Which of 13 crystals of 5 elements has a minimum direct gap of 2.179 eV, within 0.090 eV? Calculations with PBEsol in VASP 6.6.1 are run for one candidate at a time. For each candidate, earlier calculations provide the formation energy. They are summarised below.

| candidate | formation energy (eV/atom) |
|---|---|
| AlGa2In3As3P3 (Cm) | -0.25 |
| TiSi2GeN4O2 (P1) | -1.50 |
| NaLiMoSnO6 (R3) | -1.94 |
| Sc2AlGa3PN5 (P3) | -1.04 |
| NaLiLa2Sn4O12 (Pm) | -2.25 |
| Cs3LiIBrCl2 (P4/mmm) | -1.67 |
| CsRbTl2BrCl5 (Imm2) | -1.31 |
| Na2ZrAlBO6 (R3m) | -2.56 |
| ZrTiSnPbO6 (Imm2) | -2.47 |
| Ba2Sc4ZrHfO12 (Pm) | -3.40 |
| BaNaHfBiO6 (F-43m) | -2.33 |
| BaSrZrSnO6 (P4_2/m) | -2.88 |
| LaTaSiGeO8 (I-4m2) | -2.66 |

In crystals of 5 elements, the minimum direct gap and the formation energy have mostly varied in opposite directions in earlier results. The search relies on this tendency when choosing candidates.

First, BaNaHfBiO6 is examined. Its minimum direct gap is 1.502 eV.

The value falls short of the target, so the search moves to a lower formation energy. The next candidate, BaSrZrSnO6, has -2.88 eV/atom. It yields 4.086 eV.

A straight line through the last two results puts the target at a formation energy of about -2.47 eV/atom. Of the remaining candidates, ZrTiSnPbO6 comes nearest, with -2.47 eV/atom. It gives 2.129 eV.

This is the crystal that was looked for. No further candidate needs to be examined.